At which biaxial strain in the (001) plane the maximum zone-centre phonon frequency without LO shift of Al2SbAs (P-4m2) comes to 312 cm⁻¹, within 1 cm⁻¹, is settled here by calculations with SevenNet-l3i5 in SevenNet 0.13.0. Only the settings 0, +1, +2 and +3 % were available for the runs.

At 0 %, the first run yields 330 cm⁻¹. A value that is too high at an end of the range leaves just one direction to go. So the search moves to +2 %. This run gives 318 cm⁻¹.

From a straight line through the last two points, about +3.0 % should reach the target. Running at the nearest setting, +3 %, gives 312 cm⁻¹. This meets the target: at +3 %, the result is 312 cm⁻¹, reached after three runs.